The question here is at which share of Te replaced by S the lattice parameter c of MgTe (wurtzite) reaches 6.409 Å, within 0.050 Å. We answer it with SCAN+rVV10 calculations in VASP 6.6.1. Runs can be done at 0, 25, 50, 75 and 100 %, but not at any setting in between or beyond.

Our starting point is 0 %, which gives 7.430 Å. The first run used the setting at one end of the range, and its value came out too high. That leaves only settings on one side, so the next run uses 25 %. It gives 7.173 Å. A linear estimate from the last two runs points to about 99 %. We use 100 %, the nearest setting we can run, and obtain 6.422 Å. That falls close enough to 6.409 Å, and the search is done.